# Finding the share of In replaced by Al that gives In4Sb3N (P-43m) a chosen formation energy

For In4Sb3N (P-43m), we search for the share of In replaced by Al at which the formation energy equals −0.0331 eV/atom within 0.0100 eV/atom. All runs use r2SCAN in VASP 6.6.1. Runs are possible at 0, 25, 50, 75 and 100 %, and at no other setting.

The search begins at 75 %, which gives −0.1839 eV/atom. Since the value is too low and the direction unknown, we add a run at 100 %. It returns −0.2344 eV/atom. The last two runs, joined by a straight line, reach the target near 0 %. The run at 0 %, the nearest setting, returns 0.0029 eV/atom. A linear estimate puts the target at about 15 %. The closest available setting is 25 %, which yields −0.0718 eV/atom. We find no setting that satisfies the tolerance. The target −0.0331 eV/atom falls between the results of the adjacent settings 0 % and 25 %. The nearer one is 0 %, at 0.0029 eV/atom, and a straight line through both results crosses the target at about 12 %.

Below, the runs appear in the order in which we perform them.

```json
[
  {"share replaced (%)": 75, "formation energy (eV/atom)": -0.1839},
  {"share replaced (%)": 100, "formation energy (eV/atom)": -0.2344},
  {"share replaced (%)": 0, "formation energy (eV/atom)": 0.0029},
  {"share replaced (%)": 25, "formation energy (eV/atom)": -0.0718}
]
```